# Selecting from crystals that contain arsenic by mean nearest-neighbour distance

Among 9 crystals that contain arsenic, which one has a mean nearest-neighbour distance of 2.45 Å, within 0.01 Å? To answer this, we calculate the mean nearest-neighbour distance with HSE12 in VASP, one candidate after another. Each candidate is listed with its mean atomic mass, which is known beforehand.

```
candidate        structure  mean atomic mass (u)
Mg2SiSnAs4             I-4                    62
Al2GaCd3As3Se3          Cm                    77
MgSnAs2              I-42d                    73
Mg2Ge2SbAs2P            C2                    62
MgGeAsP         I2_12_12_1                    51
MgGeSbAs        I2_12_12_1                    73
GaCdAsSe               R3m                    84
AlCdAsSe               R3m                    73
MgSiAs2              I-42d                    51
```

The choice is guided by a trend. For crystals that contain arsenic, those with a higher mean atomic mass mostly show a larger mean nearest-neighbour distance. We begin with MgSiAs2. The result is 2.41 Å. This is too low. The next candidate should have a higher mean atomic mass. We take Mg2SiSnAs4, with a mean atomic mass of 62 u. It gives 2.45 Å. This is the crystal we were looking for.